Among 8 crystals that contain tellurium, we look for one with a minimum direct gap of 0.761 eV within 0.030 eV, calculating the minimum direct gap with PW91 in Quantum ESPRESSO for one candidate at a time. For the structures, we rely on a prior relaxation with PBEsol.

For all candidates, the mean atomic mass is known in advance, as the following table shows.

| candidate | mean atomic mass (u) |
|---|---|
| LiSbTe2 (R-3m) | 96.0 |
| ScBiTeO2 (I4mm) | 82.7 |
| RbHfAgTe3 (P2_1/m) | 125.8 |
| Mg2HgTe2Se (P3m1) | 97.2 |
| Zn3Cd2Te5 (R3m) | 105.9 |
| Cd4HgTe3Se2 (Imm2) | 119.1 |
| Zn5TeSe3S (Imm2) | 72.3 |
| NaSbTe2 (R-3m) | 100.0 |

Among crystals that contain tellurium, a higher mean atomic mass mostly goes with a smaller minimum direct gap, according to earlier results. The search uses this to pick the next candidate.

The first candidate is Cd4HgTe3Se2, and its minimum direct gap comes out as 0.151 eV.

The result is too low. A lower mean atomic mass points to LiSbTe2, with 96.0 u, and the calculation gives 0.781 eV.

The value lies within the tolerance, so this is the crystal in question and no further candidates need checking.